# Choosing among crystals that contain cadmium by transverse speed of sound

In this exercise, the transverse speed of sound of 13 crystals that contain cadmium is calculated one candidate at a time, using SevenNet-l3i5+D3(BJ) in SevenNet 0.13.0, until one comes within 0.100 km/s of 2.501 km/s. From previous calculations we already know the volume per atom of each candidate. These values are collected in the following table.

| candidate | volume per atom (Å³) |
|---|---|
| Zn3CdHg2Se6 (Cm) | 25.9 |
| BeCd3Te2Se2 (P3m1) | 28.4 |
| MgCd2HgS4 (Cm) | 24.7 |
| MgZn4CdO6 (Cm) | 12.8 |
| CdHgTeSe (R3m) | 32.0 |
| Cs2CdS2O6 (R-3m) | 18.0 |
| MgCdSn2O6 (R3) | 12.3 |
| InCdAgSe3 (Cc) | 28.1 |
| Mg3ZnCd2Se3S3 (P31m) | 24.4 |
| Mg2CdO3 (P2_1/m) | 10.7 |
| HgCdSe2 (P6_3mc) | 29.2 |
| Mg4CdO5 (Immm) | 10.2 |
| LiCd5O3F5 (R3m) | 15.3 |

To guide the choice, we rely on earlier results for crystals that contain cadmium: where the volume per atom is larger, the transverse speed of sound is mostly lower.

For Mg4CdO5, the first candidate, the calculated transverse speed of sound is 4.350 km/s. Since the value is too high, we try MgCd2HgS4, whose volume per atom is larger at 24.7 Å³. The result is 1.666 km/s. A linear estimate from the last two results suggests a volume per atom of about 20.2 Å³. Among those left, Cs2CdS2O6 is nearest, with 18.0 Å³. Its result is 1.901 km/s. Since the value is too low, we try MgZn4CdO6, whose volume per atom is smaller at 12.8 Å³. The result is 2.485 km/s. The target of 2.501 km/s is met within the tolerance, so this is the crystal we wanted.